We calculate the ionisation energy of Si (diamond) with PBE in SIESTA at several values of the thickness of a hydrogen-capped film with (111) faces, and stop when it reaches 4.968 eV within 0.009 eV. We restrict the search to 6.3, 9.4, 12.6 and 15.7 Å, since the setup allows runs at these settings only.

Our first run uses 15.7 Å and returns 4.788 eV. At the outermost setting the first run gives a value that is too low. The remaining candidates all lie on one side, and the next run, with 12.6 Å, gives 4.820 eV. We keep the direction and extend the step to 9.4 Å. The result is 4.873 eV. The change goes the right way but does not reach the target yet. A run further on, at 6.3 Å, gives 4.968 eV. This falls within the tolerance, which completes the search in four runs.